Which biaxial strain in the (0001) plane gives Si3Ge (P3m1) the wanted volume per atom

I looked for the biaxial strain in the (0001) plane at which the volume per atom of Si3Ge (P3m1) comes to 20.972 Å³, within 0.080 Å³, using PET-OMat-S in UPET. The available settings for runs are -2.4, -1.2, 0, +1.2 and +2.4 %, and no others.

At 0 %, the first run gives 21.147 Å³.

The value so far is too high. Since stretching a crystal usually gives it more volume, the next run was -2.4 %, which gave 20.312 Å³.

The target lies between the results at -2.4 % and 0 %, so the next run is at -1.2 %, between them. It gives 20.724 Å³.

There is no setting that meets 20.972 Å³ within the tolerance. The results for the neighbouring settings -1.2 % and 0 % lie on either side of it, and neither is close enough. 0 % is the closer one, at 21.147 Å³. Joining the two results with a straight line gives about -0.5 % for the target.